## Dependence of the minimum direct gap of Sr2HfTiO6 (P4/mmm) on pressure

The question is at which pressure the minimum direct gap of Sr2HfTiO6 (P4/mmm) reaches 3.32 eV, within 0.01 eV. Calculations with mBJ in VASP answer it. Structural relaxation preceded these calculations and used r2SCAN. Calculations are available only at 0, 3, 6 and 12 GPa, so the answer must be chosen from these settings.

The search begins at 12 GPa with a value of 3.36 eV.

A value above the target at the extreme first setting leaves only the settings on one side. Of these, 6 GPa comes next and yields 3.31 eV.

The target of 3.32 eV is thereby reached within the tolerance, after two runs in total.

Interpolating between the calculated settings, 3.32 eV itself corresponds to roughly 7.20 GPa.